The question is which of 11 crystals of space group P3m1 has a maximum zone-centre phonon frequency without LO shift of 440 cm⁻¹, within 8 cm⁻¹. The maximum zone-centre phonon frequency without LO shift is calculated with PBE+D3(BJ) in the unnamed code, one candidate at a time.

Earlier calculations give the bulk modulus of each candidate, listed in the table below.

| candidate | bulk modulus (GPa) |
|---|---|
| CeSO | 62 |
| Ga2Tl2TeSe3 | 29 |
| ZrNb2SnS8 | 43 |
| In4Se3S | 27 |
| Nb2Te3Se | 43 |
| W2Mo2TeSe7 | 56 |
| AlGaTe2 | 26 |
| ScInCS | 62 |
| AgSbI4 | 30 |
| NbWTe2S2 | 51 |
| Sn3SeS5 | 35 |

Within crystals of space group P3m1, those with a higher bulk modulus have mostly shown a higher maximum zone-centre phonon frequency without LO shift in earlier results, and the selection follows this rule. The first candidate is Sn3SeS5, with a maximum zone-centre phonon frequency without LO shift of 344 cm⁻¹. The value is too low, which points to a higher bulk modulus. The next candidate, ZrNb2SnS8 at 43 GPa, gives 380 cm⁻¹. Joining the last two points by a straight line gives about 56 GPa as the bulk modulus for the target. Among those left, W2Mo2TeSe7 at 56 GPa is nearest, with a result of 346 cm⁻¹. Contrary to the rule of thumb, W2Mo2TeSe7 takes the value further from the target, which shows that the bulk modulus alone does not decide it. The search goes on. With the result below the target, the search moves to a higher bulk modulus and takes CeSO (62 GPa), which gives 444 cm⁻¹. This is the crystal that matches 440 cm⁻¹, found after four runs.